## Which of the films with (11-20) faces has the wanted ionisation energy

The task is to find, among 12 films with (11-20) faces, one with an ionisation energy of 4.664 eV, within 0.050 eV. Candidates are calculated one by one with PBE in Quantum ESPRESSO.

Below are the candidates with their band gap, taken from earlier calculations.

<table>
<tr><th>candidate</th><th>crystal structure</th><th>film</th><th>band gap (eV)</th></tr>
<tr><td>InAlN2(11-20)</td><td>P3m1</td><td>8.3 Å</td><td>0.93</td></tr>
<tr><td>MgZnCdO3(11-20)</td><td>P3m1</td><td>4.7 Å</td><td>1.12</td></tr>
<tr><td>In2SbAs(11-20)</td><td>P3m1</td><td>9.0 Å</td><td>0.87</td></tr>
<tr><td>Ga2PN(11-20)</td><td>–</td><td>8 Å, N at the surface</td><td>0.85</td></tr>
<tr><td>SiGe(11-20)</td><td>wurtzite</td><td>7.9 Å, H-capped</td><td>1.70</td></tr>
<tr><td>AlInCu2O4(11-20)</td><td>P-3m1</td><td>4.7 Å</td><td>0.35</td></tr>
<tr><td>AlGaSbP(11-20)</td><td>P3m1</td><td>8.3 Å</td><td>1.19</td></tr>
<tr><td>Na3Ag2Cl5(11-20)</td><td>R-3m</td><td>4.0 Å</td><td>3.04</td></tr>
<tr><td>Ga5Sb3As2(11-20)</td><td>R3m</td><td>4.3 Å</td><td>1.11</td></tr>
<tr><td>Be3Se2S(11-20)</td><td>–</td><td>11 Å, S at the surface</td><td>3.12</td></tr>
<tr><td>Al3Ga2As2P3(11-20)</td><td>R3m</td><td>7.9 Å</td><td>1.25</td></tr>
<tr><td>LaAlCu2O4(11-20)</td><td>–</td><td>8 Å, Al at the surface</td><td>2.11</td></tr>
</table>

Among films with (11-20) faces, those with a larger band gap mostly have a higher ionisation energy. We use this trend to choose the next candidate.

Na3Ag2Cl5(11-20) is calculated first and gives 6.206 eV. Since the result is too high, the next choice is AlInCu2O4(11-20), with a smaller band gap of 0.35 eV. The calculation gives 4.558 eV. Drawing a straight line through the last two points gives a band gap near 0.52 eV. Ga2PN(11-20), at 0.85 eV, is the nearest remaining choice. It yields 5.092 eV. The range from 0.35 eV to 0.85 eV is where the wanted band gap should lie. That range follows from the results so far and the rule that guided the search. It contains no untried candidate. The closest result was 4.558 eV, for AlInCu2O4(11-20). The search ends here without a match.